We seek, among 11 crystals that contain europium, one with a maximum zone-centre phonon frequency without LO shift of 695 cm⁻¹ (tolerance 20 cm⁻¹). Candidates are calculated one by one with PET-OMat-S in UPET. The following table lists the mean nearest-neighbour distance for each candidate, taken from earlier calculations.

```
candidate           mean nearest-neighbour distance (Å)
KEuPt2As2 (P-3m1)                                2.7654
BaEuSn2O6 (P4/mmm)                               2.2448
EuPbTe2 (R-3m)                                   3.2934
KEuZn5Pd5 (Cmm2)                                 2.6970
EuAl2In2 (Imm2)                                  2.8607
KEuHfMoO6 (F-43m)                                2.1796
NaEuInHg (P4/nmm)                                3.3101
BaEuSi4 (P-3m1)                                  2.6730
KEuHfNbO6 (F-43m)                                2.2003
EuCu (CsCl type)                                 3.1503
Eu3BiP (P-6m2)                                   2.9840
```

For crystals that contain europium, earlier results show the maximum zone-centre phonon frequency without LO shift is mostly lower where the mean nearest-neighbour distance is larger. That points the way. The first candidate is KEuHfMoO6. Its maximum zone-centre phonon frequency without LO shift comes out at 728 cm⁻¹. The value is too high. Moving to a larger mean nearest-neighbour distance, BaEuSn2O6 (2.2448 Å) gives 697 cm⁻¹. This crystal therefore meets the requirement, which ends the search.